At what thickness of a film with (11-20) faces does NaBiS2 (R-3m) have a minimum direct gap of 2.367 eV, within 0.050 eV? Calculations with r2SCAN in VASP answer this. The data cover the settings 4.1, 8.1, 12.2 and 16.3 Å and no others.

At 4.1 Å, the starting point, the result is 2.869 eV. Too high a value at the very first setting, which lies at one end of the range, leaves settings on one side only. Of these, 12.2 Å is tried next and gives 2.072 eV.

Between 4.1 Å and 12.2 Å the target must be crossed. At 8.1 Å, in that interval, the result is 2.363 eV. That result meets the target of 2.367 eV within the tolerance, so no further runs are needed.